The question addressed here is what biaxial strain in the (0001) plane gives TaNb2C3 (P-3m1) a mean nearest-neighbour distance of 2.2468 Å, to within 0.0010 Å. Each step is a calculation with PBE, carried out in GPAW 26.7.0. The available settings are limited to -1.6, -0.8, 0, +0.8 and +1.6 %.

The search begins at 0 %, which yields 2.2325 Å.
It is known that stretching a crystal usually moves its atoms apart. As the value at this point was too low, +0.8 % was chosen next and returned 2.2400 Å.
On a straight-line estimate the target falls at about +1.53 %, so the next run is at the nearest setting, +1.6 %. It gives 2.2471 Å.
That lies close enough to 2.2468 Å, and the search stops after three runs.